**Picking a crystal by its elastic constant C12 from crystals that contain strontium**

We search 15 crystals that contain strontium for one with an elastic constant C12 of 81.89 GPa, allowing 4.00 GPa either way. Each candidate is calculated on its own, with PET-OMat-S in UPET.

From earlier calculations we already know the volume per atom of each candidate. Here they are:

```
candidate      structure  volume per atom (Å³)
SrCuSb      half-Heusler                  26.2
Sr6SbPN2          P4/mmm                  27.4
SrClF             P4/nmm                  20.4
SrZrPd2P2            R3m                  21.3
SrTe           rock salt                  38.0
BaSrHf2O6         P4/mmm                  14.5
SrCa2As2           P-3m1                  31.1
SrFeSnAsO6            R3                  13.5
Sr2FeSO6           Fm-3m                  11.3
SrVP2             I4/mmm                  19.8
Sr4HgSnS6          P-3m1                  26.5
Sr2CoIrO6           I4/m                  12.6
Sr2CuS3              P-6                  31.2
SrAs2C              R-3m                  35.0
BaSrZr2O6         P4/mmm                  14.9
```

For crystals that contain strontium, a larger volume per atom mostly goes with a lower elastic constant C12, as earlier results show. That helps us decide which candidate to try. The first candidate is SrVP2, which gives 38.95 GPa. We are below the target, which points to a smaller volume per atom. The next candidate is Sr2FeSO6, with a volume per atom of 11.3 Å³, and it gives 109.53 GPa. With a straight line through the last two results, the target should be at a volume per atom of about 14.6 Å³. Nearest to that among the rest is BaSrHf2O6, at 14.5 Å³, which gives 80.88 GPa. This is the one we were after, with the target of 81.89 GPa met, and the search ends after three runs.